The question is which pressure gives SrTiO3 (cubic perovskite) a band gap of 3.33 eV, within a tolerance of 0.01 eV. Each step is a calculation with G0W0@PBE, carried out in ABINIT. All values refer to crystal structures that were relaxed beforehand with PBEsol. Because runs can only be performed at 0, 1.5, 3, 4.5 and 6 GPa, the question comes down to choosing among these settings.

To begin with, a run at 0 GPa gives 3.31 eV. The search began at the edge of the range, where the result turned out too low. That narrowed the options to settings on one side only, and the following run, with 3 GPa, gives 3.35 eV. A linear estimate from the last two runs points to roughly 1.5 GPa, so the next run uses the nearest available setting, 1.5 GPa, and yields 3.33 eV. That is within the tolerance, so the search ends there, after three runs.